The search looked for a band gap of 4.26 eV, within 0.20 eV, among 11 crystals with the rock-salt structure. Each candidate was calculated in turn in CP2K at the PBE+D4 level. Below, the already known mean atomic mass is listed for every candidate.

```
candidate  mean atomic mass (u)
CdSe                      95.69
BaO                       76.66
NaCl                      29.22
LaBi                     173.94
CdTe                     120.00
AlN                       20.49
BaSe                     108.15
BaS                       84.70
GaS                       50.89
LiCl                      21.20
KBr                       59.50
```

Earlier results for crystals with the rock-salt structure showed that those with a higher mean atomic mass mostly had a smaller band gap, and this guided the choice of candidates. First, AlN was taken, giving a band gap of 4.66 eV. A candidate with a higher mean atomic mass was needed because the result was too high. LiCl, with 21.20 u, gave 6.46 eV. Against expectation, LiCl moved the result away from the target, showing that the mean atomic mass did not settle the matter. Since the value exceeded the target, the next candidate was KBr, with a higher mean atomic mass of 59.50 u. Its result was 4.37 eV. As this crystal met the target of 4.26 eV, it was taken as the result of the search.